Which of 13 crystals of the NiAs type has a maximum zone-centre phonon frequency without LO shift of 211 cm⁻¹ within 9 cm⁻¹? Maximum zone-centre phonon frequency without LO shift is calculated one candidate at a time with PET-MAD-S 1.6 in UPET.

The volume per atom of the candidates, from earlier calculations:

| candidate | volume per atom (Å³) |
|---|---|
| PtSn | 20.262 |
| PdS | 16.360 |
| InSn | 28.872 |
| MoN | 10.034 |
| PdTe | 21.899 |
| PdSe | 18.538 |
| AuSn | 22.957 |
| PtGe | 17.186 |
| TiAs | 17.695 |
| NbS | 15.665 |
| PdSn | 20.215 |
| CuSn | 18.760 |
| NiSn | 16.959 |

For crystals of the NiAs type, earlier results link a larger volume per atom mostly to a lower maximum zone-centre phonon frequency without LO shift. The choice of candidates follows this.

InSn first. Its maximum zone-centre phonon frequency without LO shift comes out as 128 cm⁻¹. Since the result falls short, the next pick has a smaller volume per atom: PdTe at 21.899 Å³, yielding 157 cm⁻¹. Below the target, so a smaller volume per atom is tried next. PdSn, at 20.215 Å³, gives 209 cm⁻¹. This crystal is the one looked for, and the search ends here.